Our task is to find the strain along [001] under uniaxial stress at which Bi2SO2 (Pnnm) has a minimum direct gap of 1.67 eV, within 0.01 eV. We shall do this by running r2SCAN calculations in the unnamed plane-wave code. Only the following settings are available for the runs: -0.5, 0, +0.5 and +1 %.

Our first calculation is at 0 %. The result is 1.65 eV. We are below the target, and we cannot tell from one result which way to go. A run at +0.5 % gives 1.60 eV. That was the wrong direction, so the next run is at -0.5 %, on the opposite side. The result is 1.67 eV. This is within the tolerance, so the search ends here.